The task is to find a crystal with an effective electron mass of 0.30 mₑ, within 0.01 mₑ, among 12 crystals that contain arsenic. Each candidate is calculated separately with LDA in FLEUR. Before these calculations, the structures were relaxed with PBEsol. For each candidate, the minimum direct gap is already known from previous calculations. The table below shows these values.

```
candidate     structure  minimum direct gap (eV)
ZrCoAs     half-Heusler                     1.96
KNaMg2As2          P4mm                     0.86
Ga3As2P            P3m1                     0.63
NaLi5As2           P3m1                     1.18
Al3SbAs2           P3m1                     0.55
NbAsO4             Cmmm                     0.58
Al3As2P            P3m1                     2.01
Li4AsH           I4_1/a                     1.36
Ca3AsN            Pm-3m                     0.61
AlInAs2           P-4m2                     0.50
Al3AsP2            P3m1                     2.28
Sr2AsBr            R-3m                     1.17
```

In earlier results for crystals that contain arsenic, the minimum direct gap and the effective electron mass mostly rise together, so a larger minimum direct gap points to a larger effective electron mass. This rule informs the choice.

A first calculation for Ga3As2P gives an effective electron mass of 0.04 mₑ. The next candidate, KNaMg2As2, has a larger minimum direct gap of 0.86 eV, since the last result was too low. It gives 0.11 mₑ. The last two results define a straight line. It reaches the target at a minimum direct gap of roughly 1.48 eV, so Li4AsH, at 1.36 eV, is next. Its value is 0.30 mₑ. The tolerance is satisfied. The search ends with this crystal.